Which of 10 films with (10-10) faces has a surface energy of 1.9 J/m², within 0.1 J/m²? The surface energy was calculated with PBE in GPAW, one candidate at a time.

Below, each candidate is listed with its mean nearest-neighbour distance as found in earlier calculations.

| candidate | crystal structure | film | mean nearest-neighbour distance (Å) |
|---|---|---|---|
| K2PtF6(10-10) | P-3m1 | 10.2 Å | 2.1469 |
| AlGa(10-10) | R-3m | 5.0 Å | 2.6482 |
| HfTa2C3(10-10) | P-3m1 | 8.3 Å | 2.0960 |
| NbMnAs2(10-10) | P-3m1 | 12.4 Å | 2.5158 |
| K(10-10) | P6_3/mmc | 12.2 Å | 4.6165 |
| InAlN2(10-10) | R-3m | 4.5 Å | 1.9714 |
| TaN(10-10) | NiAs type | 5.1 Å | 2.1424 |
| FeBC(10-10) | P6_3mc | 9.4 Å | 1.7423 |
| IrTe2(10-10) | CdI2 type | 13.6 Å | 2.6209 |
| NiCu(10-10) | R-3m | 5.8 Å | 2.4514 |

The choice is guided by earlier results for films with (10-10) faces. In these, crystals with a larger mean nearest-neighbour distance mostly have a lower surface energy.

1. A first calculation for NbMnAs2(10-10) yields a surface energy of 1.0 J/m².
2. The value falls short, which points to a crystal with a smaller mean nearest-neighbour distance. Next is FeBC(10-10) (1.7423 Å), giving 1.9 J/m².

That matches the target of 1.9 J/m², and the search ends with this crystal.